An electron affinity of 3.9 eV is wanted, within 0.1 eV. The candidates are 12 films with (11-20) faces that contain chlorine. Each is calculated in turn, with PBE in GPAW 26.7.0. The band gap of each candidate is known from earlier calculations. The values are listed below.

```
candidate        crystal structure                    film  band gap (eV)
K2NaCl3(11-20)               P-3m1                   8.6 Å            4.4
KNaCl2(11-20)                 R-3m                  10.6 Å            4.3
GaAgSbCl(11-20)                R3m                   6.5 Å            1.2
CuCl(11-20)               wurtzite                   7.6 Å            1.4
K2HCl(11-20)                  R-3m                   8.6 Å            3.0
CsMgHCl2(11-20)                  –   7 Å, H at the surface            4.2
Tl3ICl2(11-20)               P-6m2                   9.2 Å            2.6
Sn2SbCl(11-20)                R-3m                   4.5 Å            0.5
Na2BrCl(11-20)                R-3m                  10.4 Å            3.8
Sr4N2ClF(11-20)                  –  8 Å, Cl at the surface            0.7
CaClF(11-20)              P6_3/mmc                   7.8 Å            5.3
Li2ICl(11-20)                 R-3m                  10.0 Å            3.6
```

For films with (11-20) faces that contain chlorine, earlier results indicate that a larger band gap mostly goes with a smaller electron affinity. The candidates are chosen with this in mind.

For Li2ICl(11-20), taken first, an electron affinity of 2.2 eV is found. The value is too low. The next candidate, Sr4N2ClF(11-20), has a smaller band gap (0.7 eV). For it, 1.8 eV is obtained. The result for Sr4N2ClF(11-20) moved away from the target. This goes against the rule of thumb. So the band gap is not all that counts. The search is continued. We need a higher value, so we choose Sn2SbCl(11-20) with its smaller band gap of 0.5 eV. It gives 3.9 eV. The target of 3.9 eV is met by this crystal. The search stops here.